The biaxial strain in the (0001) plane at which Si3Ge2 (R3m) attains a prescribed mean nearest-neighbour distance

The aim is to find the biaxial strain in the (0001) plane at which the mean nearest-neighbour distance of Si3Ge2 (R3m) reaches 2.371 Å within 0.002 Å. Each run uses MACE-MPA-0 in MACE. Only the settings -2.4, -1.2, 0, +1.2 and +2.4 % are available for calculation.

The first run, at -1.2 %, gives 2.382 Å.

The last result was too high. The relevant physical fact is that stretching a crystal usually moves its atoms apart. Accordingly, -2.4 % was chosen next. This run gave 2.371 Å. The deviation from 2.371 Å is within the tolerance. In total, the search took two runs.